Choosing the pressure that gives Cu2PF (R-3m) a target Fermi velocity

The aim is to find the pressure at which the Fermi velocity of Cu2PF (R-3m) reaches 6.267 ×10⁵ m/s within 0.030 ×10⁵ m/s. Each run uses PBEsol in GPAW. Only the settings 0, 2, 4 and 6 GPa are available for calculation.

Starting at 0 GPa, the result is 5.870 ×10⁵ m/s.

A value that is too low at the end of the range leaves only one direction open. This was the case for the first run. The next run used 4 GPa. The calculation gave 6.257 ×10⁵ m/s. This result matches the target of 6.267 ×10⁵ m/s within the tolerance. The search ends here, after two runs.